The target is an elastic constant C44 of 59.61 GPa, within 2.00 GPa, and the candidates are 16 crystals of space group R3m. Calculations with PET-OMat-S in UPET 0.3.1 are run for one of them at a time. The following table lists the mean nearest-neighbour distance for each candidate, taken from earlier calculations.

| candidate | mean nearest-neighbour distance (Å) |
|---|---|
| LuFeCoO4 | 2.02 |
| Ga2AsP | 2.41 |
| In5SbAs3P | 2.67 |
| In7As3P4 | 2.60 |
| Al4PN3 | 1.96 |
| Cu5Se2S3 | 2.27 |
| MgCd4Te4Se | 2.80 |
| MgGeSeS | 2.68 |
| ZnRuP2 | 2.28 |
| LaZnFeO4 | 2.03 |
| Mg2Zn5CdS8 | 2.38 |
| Na2Ta3MnO8 | 2.09 |
| TiNi2Cu | 2.53 |
| In4As2PN | 2.47 |
| SrTiNi2Sb2 | 2.56 |
| Mg6CdTe4Se3 | 2.70 |

For crystals of space group R3m, earlier results suggest that where the mean nearest-neighbour distance is larger, the elastic constant C44 is mostly lower. That points us toward the next candidate. We start with Al4PN3, which gives 69.14 GPa. Since the value is too high, we pick a candidate with a larger mean nearest-neighbour distance. That is Na2Ta3MnO8, at 2.09 Å, which yields 28.05 GPa. The straight line through the two most recent results meets the target at a mean nearest-neighbour distance near 1.99 Å. So LuFeCoO4 is next, at 2.02 Å, and it gives 60.10 GPa. This crystal satisfies the requirement, and we can stop after three runs.